I looked for a crystal among 9 crystals that contain phosphorus with a minimum direct gap of 0.4 eV within 0.1 eV, calculating one candidate at a time with G0W0@PBE in ABINIT. The geometries come from a prior relaxation with PBE. Each candidate's mean atomic mass is known beforehand and listed here.

| candidate | structure | mean atomic mass (u) |
|---|---|---|
| RbPb2PBr2 | P-6m2 | 115 |
| Al2SbP | P3m1 | 52 |
| GaInAsP | P3m1 | 73 |
| NaLaPI | P4/mmm | 80 |
| Ga3As2P | P3m1 | 65 |
| AlInP2 | P3m1 | 51 |
| Cs2Na2PBr | P4mm | 70 |
| Al2InP3 | P3m1 | 44 |
| GaInP2 | P3m1 | 62 |

Earlier results for crystals that contain phosphorus point to a rule that holds for most of them: a higher mean atomic mass goes with a smaller minimum direct gap. The candidates were picked on that basis. I started with GaInP2. Its minimum direct gap comes out as 1.0 eV. The result is above the target, so I took NaLaPI, with a higher mean atomic mass of 80 u. It gives 0.4 eV. That meets the target of 0.4 eV, and the search stops after two runs.